This search goes through 11 crystals that contain indium until one reaches an elastic constant C33 of 105.6 GPa within 10.0 GPa. Calculations use LDA in CP2K, one candidate at a time.

Previous calculations provide the volume per atom of every candidate, as listed below.

| candidate | structure | volume per atom (Å³) |
|---|---|---|
| YSc2InN4 | I4/mmm | 12.1 |
| InBAsP | P3m1 | 18.7 |
| AlIn2Sb2As | P3m1 | 29.8 |
| GaInSe3 | R32 | 23.0 |
| ScGa2InO6 | P-3m1 | 11.1 |
| ScAlIn2O6 | P-6m2 | 11.6 |
| InSe | R3m | 28.2 |
| InTlTe3 | R3m | 29.8 |
| In4TeSeS2 | P3m1 | 28.1 |
| ScInN2 | P4/mmm | 11.7 |
| In2SbP | P-4m2 | 29.1 |

In earlier results for crystals that contain indium, the elastic constant C33 is mostly lower where the volume per atom is larger. The search relies on this within these crystals.

The first candidate is ScInN2, with an elastic constant C33 of 335.2 GPa.

Above the target, so the search turns to a larger volume per atom. In4TeSeS2, at 28.1 Å³, yields 36.1 GPa.

A straight line through the two latest results suggests a volume per atom of about 24.3 Å³. The next run is for GaInSe3, at 23.0 Å³, and gives 107.5 GPa.

This crystal meets the target of 105.6 GPa within tolerance, so the search stops.